Our task is to find the biaxial strain in the (001) plane for which the density of Al4Cu15 (P4/mmm) comes to 7.53 g/cm³, allowing a deviation of 0.01 g/cm³. The calculations are done with EAM in LAMMPS 22 Jul 2025. The calculations can only be run at the following settings: -3, -2, -1 and 0 %.

A first run at 0 % returns 7.49 g/cm³. The result so far is too low. Since stretching a crystal usually lowers its density, the next setting should lie on the side that corrects this, so we ran -1 %, which gave 7.53 g/cm³. That is close enough to the target of 7.53 g/cm³, and no further runs were needed. In total the search took two runs.